The aim is to find the pressure at which BaSnSO2 (P4/mmm) has a volume per atom of 17.45 Å³, to within 0.06 Å³. Calculations were performed with PBEsol using Quantum ESPRESSO. Calculations are available only at the following settings: 0, 2, 4 and 8 GPa.

The first run, at 4 GPa, gives 17.10 Å³. As pressure lowers the volume per atom, and the value obtained so far was too low, the search continued with 2 GPa. The result was 17.42 Å³. The result is close enough to 17.45 Å³, so no further runs are needed. The search took two runs.